### Searching among films that contain germanium for a crystal with a chosen electron affinity

The aim is to find which of 8 films that contain germanium has an electron affinity of 3.05 eV, within 0.07 eV, calculating one candidate at a time with RPBE in SIESTA. Before these calculations, all structures were relaxed with PBE. Each candidate's band gap, taken from earlier calculations, appears in the following table.

\begin{tabular}{lrrr}
\hline
candidate & crystal structure & film & band gap (eV) \\
\hline
Ge2N2O(010) & Cmc2\_1 & 8.8 Å & 1.64 \\
LiGeBO4(100) & I-4 & 4.6 Å & 3.85 \\
Ge5C(100) & Imm2 & 3.8 Å & 0.75 \\
Si3Ge2Sn(11-20) & P3m1 & 6.1 Å, H-capped & 1.61 \\
GeSn(110) & zinc blende & 4.4 Å, H-capped & 1.64 \\
SiGe(11-20) & P3m1 & 6.0 Å, H-capped & 1.67 \\
GeSnN2(010) & Ima2 & 7.8 Å & 1.15 \\
SiGeN2O(010) & Cm & 4.5 Å & 0.68 \\
\hline
\end{tabular}

For films that contain germanium, earlier results indicate that electron affinity mostly falls where band gap is larger. The search uses this to pick candidates.

For the first candidate, GeSnN2(010), the electron affinity comes out at 3.25 eV. Since the result is above the target, Si3Ge2Sn(11-20) is chosen next for its larger band gap of 1.61 eV. Its result is 3.09 eV. With this result the crystal that was looked for has been found.